The question here is which biaxial strain in the (001) plane gives KNbO3 (cubic perovskite) a minimum direct gap of 2.130 eV, within 0.005 eV, and we settled it with PBEsol calculations in VASP. Calculations are available only at -2, -1, 0, +1 and +2 %, so the answer is limited to these settings.

Starting at 0 %, we obtain 2.168 eV.

This is too high, and since one run does not show which way to go, we made a second run at +2 %, which gives 2.084 eV.

A linear estimate from the last two runs points to about +0.9 %. We used +1 %, as near to this as possible, and found 2.128 eV.

The result falls within the tolerance, so no further runs are needed. In total the search took three runs.